### Finding the share of Ti replaced by Nb that gives TiC (rock salt) a chosen bulk modulus

For TiC (rock salt), what share of Ti replaced by Nb gives a bulk modulus of 270 GPa within 3 GPa? Calculations with PBEsol, done in the unnamed code, will tell us. Runs were not possible at arbitrary settings. We could use 0, 25, 50, 75 and 100 % and no others.

The first run, at 25 %, gives 283 GPa. That is higher than we want. One run alone does not show which way the setting should change, so a second run follows at 50 %, giving 296 GPa. The last step went the wrong way, so we try 0 %, on the other side. It gives 269 GPa. This result meets the target within the tolerance, so we stopped the search at this point.